# Locating the biaxial strain in the (0001) plane at which Zr3Ge3N8 (R3) reaches a set band gap

The aim is to find the biaxial strain in the (0001) plane at which Zr3Ge3N8 (R3) has a band gap of 2.040 eV, to within 0.020 eV. Calculations use PBEsol in VASP 6.6.1. The setting can take the values -2, -1, 0, +1 and +2 %, and runs at intermediate settings are not possible.

The first run, at 0 %, gives 2.213 eV. This is too high, and one run does not show which way to go. A second run at +1 % gives 2.117 eV. A linear estimate from the last two runs puts the target near +1.8 %. We run at +2 %, the closest available setting, and obtain 2.046 eV. This is within the tolerance, so the search stops here.

Below, the runs described above are listed in the sequence in which they were made.

```
strain (%),band gap (eV)
0,2.213
1,2.117
2,2.046
```